Below, the biaxial strain in the (0001) plane is varied for ZrHfC2 (R-3m) until its mean nearest-neighbour distance lies within 0.0020 Å of 2.3593 Å. The calculations were done in the unnamed plane-wave code with PBE. Keep in mind that runs exist for 0, +1, +2 and +3 % only.

The search begins with a run at 0 %. The result is 2.3365 Å. At this point the result is too low. It is known that stretching a crystal usually moves its atoms apart. The search therefore continues with +1 %, and the value becomes 2.3480 Å.

A linear estimate from the last two runs puts the target near +2.0 %. We use the closest available setting, +2 %, and get 2.3596 Å. This meets the target within the tolerance. In total the search took three runs.